### Searching crystals that contain indium for one with a wanted elastic constant C44

I looked for a crystal with an elastic constant C44 of 36.5 GPa, within 4.0 GPa, among 11 crystals that contain indium, working through them one at a time with PBEsol in VASP.

From earlier calculations, the mean nearest-neighbour distance of each candidate is already known, as the table below shows.

| candidate | mean nearest-neighbour distance (Å) |
|---|---|
| Al3InSb4 (P-43m) | 2.6939 |
| InB2AsP2 (I-4m2) | 2.1149 |
| In4AsN3 (P-43m) | 2.2511 |
| In2CuSbS2 (I-4m2) | 2.4771 |
| Al2GaInN4 (P-42m) | 1.9446 |
| ScIn3N4 (Pm-3m) | 2.3068 |
| In2AgAsSe2 (I-4m2) | 2.6126 |
| AlInSe3 (R-3) | 2.5656 |
| InB3N4 (P-43m) | 1.7048 |
| AlIn3As4 (I-42m) | 2.5305 |
| AlIn2Sb2P (P3m1) | 2.5902 |

Since earlier results for crystals that contain indium show that a larger mean nearest-neighbour distance mostly comes with a lower elastic constant C44, I let this guide the choice.

For Al2GaInN4, the first one I calculated, the result was 132.9 GPa. Since the result was above the target, I moved to AlIn3As4, with a larger mean nearest-neighbour distance of 2.5305 Å, and got 39.0 GPa. This time the result was 39.0 GPa for AlIn3As4, close enough to 36.5 GPa, and two runs had been enough.